The objective is a band gap of 0.794 eV for AlB3As4 (P-43m), to within 0.030 eV, by adjusting the biaxial strain in the (001) plane. Each run is an LDA calculation in SIESTA. The crystal structures used here had previously been relaxed with PBEsol. Only the following settings can be evaluated: -4.5, -3, -1.5 and 0 %.

The search begins at 0 %, which gives 0.985 eV. The first run used the setting at one end of the available range, and its result was too high. Only settings on one side therefore remain, and the next run uses −1.5 %. It gives 0.788 eV. This meets the tolerance, and the search is complete after two runs.